### Finding the biaxial strain in the (001) plane that gives V3B4 (Immm) a target density

For V3B4 (Immm), I searched for the biaxial strain in the (001) plane that brings the density to 5.39 g/cm³ ± 0.01 g/cm³. All runs used PBEsol in GPAW 26.7.0. Only the settings -1.6, -0.8, 0, +0.8 and +1.6 % are open to me for calculations.

Starting point: 0 %, result 5.54 g/cm³. The value so far is too high. Since stretching a crystal usually lowers its density, I moved to +0.8 %, which gave 5.47 g/cm³. From a straight line through the last two runs I expected the target near +1.71 %. The run at +1.6 %, the nearest setting, gave 5.40 g/cm³. The result lies within the tolerance of the target, so no further runs are needed.